**The maximum atomic spin moment of films with (10-10) faces and the search for a specified value**

The question addressed is which of 11 films with (10-10) faces reaches a maximum atomic spin moment of 3.117 μB, within 0.070 μB. The maximum atomic spin moment is obtained candidate by candidate from LDA calculations in SIESTA 5.4.2. The geometries were taken from an earlier relaxation with PBEsol.

Values of the density of states near the Fermi level from earlier calculations are listed below for all candidates.

```
candidate,crystal structure,film,DOS within 0.2 eV of the Fermi level (states/eV per atom)
NiPd(10-10),P-3m1,4.6 Å,2.0
MnPdTe2(10-10),P-3m1,3.6 Å,0.7
FeNi(10-10),R-3m,5.7 Å,1.2
Mn3Sb2P(10-10),–,"10 Å, P at the surface",0.8
Fe3Se2S(10-10),–,"10 Å, S at the surface",1.3
Mn3Sb2As(10-10),–,"10 Å, As at the surface",0.8
NbFe2(10-10),P6_3/mmc,4.1 Å,1.5
Mn3BiSb2(10-10),–,"10 Å, Bi at the surface",0.8
MnSb(10-10),–,"10 Å, Sb at the surface",0.8
Fe3TeSe2(10-10),–,"10 Å, Te at the surface",1.2
CrTe(10-10),NiAs type,14.0 Å,0.7
```

Since earlier results for films with (10-10) faces show a smaller maximum atomic spin moment mostly where the density of states near the Fermi level is higher, the candidates are chosen with this in view.

1. The first candidate is NiPd(10-10), with a calculated maximum atomic spin moment of 0.815 μB.
2. Since the result is too low, the search moves to a lower density of states near the Fermi level. The candidate Mn3Sb2P(10-10), whose density of states near the Fermi level is 0.8 states/eV per atom, gives 3.150 μB.

The search among the crystals is therefore complete, with this crystal meeting the target of 3.117 μB.